We want the pressure at which the minimum direct gap of BiFeO3 (R3c) comes to 1.80 eV, give or take 0.02 eV, and we are finding it with PBEsol+U in SIESTA 5.4.2. Before these calculations, we relaxed all structures with PBE. Only 0, 5, 10, 15 and 20 GPa are open to us as settings for the runs.

The first run, at 0 GPa, gives 2.20 eV. A value that is too high from the very end of the range narrows things down to one side. Our next run therefore used 5 GPa, and it returned 2.12 eV. A linear estimate from the last two runs points to about 25.0 GPa. The nearest available setting is 20 GPa, and it gives 1.79 eV. This is close enough to the target of 1.80 eV, and we stop after three runs.